# In search of the right share of Se replaced by N: the maximum zone-centre vibration frequency of ScSe (rock salt)

At which share of Se replaced by N does the maximum zone-centre vibration frequency of ScSe (rock salt) reach 328 cm⁻¹, within 10 cm⁻¹? Calculations with PBEsol in Quantum ESPRESSO are used to answer this question. Within this study, a crystal can be computed at 0, 25, 50, 75 and 100 % only.

At 100 %, the starting point, the calculation returns 536 cm⁻¹. Since the first run already used an extreme setting and its result came out too high, there was no choice about the direction of the next step. That step was 75 %, with a result of 522 cm⁻¹. The step helped but fell short, so the setting is pushed on to 50 %, giving 425 cm⁻¹. On a linear estimate from the last two runs, the target lies near 25 %. The nearest setting on offer is 25 %, with a result of 323 cm⁻¹. This meets the target within the tolerance, and four runs were needed in all.